Adjusting biaxial strain in the (0001) plane to reach a target density in AlBSb2 (R3m)

Target: a density of 4.924 g/cm³ for AlBSb2 (R3m), within 0.008 g/cm³. Setting varied: biaxial strain in the (0001) plane. Method: PBEsol in VASP 6.6.1. Only the settings 0, +0.75, +1.5 and +2.25 % can be used here, so any value in between has to be judged from these runs.

At 0 %, the result is 4.981 g/cm³. The current value is too high, and stretching a crystal usually lowers its density. This points to +1.5 % as the next setting. The run gives 4.867 g/cm³. A straight line through the last two runs reaches the target at about +0.75 %. The nearest available setting is +0.75 %, which gives 4.923 g/cm³. This is acceptably close to the target of 4.924 g/cm³, so the search is complete.